For ZnCu2GeSe4 (I-42m), the aim is a mean nearest-neighbour distance of 2.4051 Å within 0.0010 Å, reached by varying the biaxial strain in the (001) plane. The runs use HSE06 in the unnamed plane-wave code. Runs can be carried out at -2, -1, 0, +1 and +2 %, and at no other setting.

Starting at +1 %, the calculation returns 2.4187 Å. Physical reasoning fixes the next step. The present value is too high, and stretching a crystal usually moves its atoms apart, so the search continues with 0 %, giving 2.4128 Å. The last two runs, joined by a straight line, point to roughly -1.3 %. At -1 %, the closest setting that can be used, the result is 2.4072 Å. Continuing in the same direction, the next run at -2 % gives 2.4017 Å. Between the neighbouring settings -2 % and -1 % the result passes the target of 2.4051 Å, yet neither value is within the tolerance. The best available approximation is -1 %, which gives 2.4072 Å. Linear interpolation places the target at roughly -1.4 %.